## Screening crystals that contain osmium for a chosen mean nearest-neighbour distance

The target is a mean nearest-neighbour distance of 2.0264 Å, within 0.0200 Å. The candidates are 10 crystals that contain osmium. Each run uses r2SCAN in VASP 6.6.1 on one candidate. The mean atomic mass is known for all candidates. The table lists it.

| candidate | structure | mean atomic mass (u) |
|---|---|---|
| CsOs2O6 | Fd-3m | 67.71 |
| ZnOsO4 | P2/c | 53.27 |
| Os2Sb2O7 | Fd-3m | 66.91 |
| Al4FeOs | Pmc2_1 | 59.00 |
| Os2As2O7 | Fd-3m | 58.39 |
| Os2Bi2O7 | Fd-3m | 82.76 |
| TiOs | CsCl type | 119.05 |
| OsSe4 | C2/m | 101.22 |
| Al8FeRuOs2 | Pm | 62.77 |
| Ba2ZnOsO6 | Fm-3m | 62.63 |

The choice of candidates is guided by earlier results. For crystals that contain osmium, those with a higher mean atomic mass mostly have a larger mean nearest-neighbour distance.

The first candidate is Al8FeRuOs2. Its mean nearest-neighbour distance comes out as 2.5472 Å. This result is too high. A crystal with a lower mean atomic mass is therefore next. This is ZnOsO4, with a mean atomic mass of 53.27 u. It gives 1.9038 Å. By a straight line through the last two points, the target lies near a mean atomic mass of 55.08 u. Of the candidates left, Os2As2O7 is closest, with 58.39 u. It yields 2.0151 Å. This is within the tolerance. This crystal is the one sought.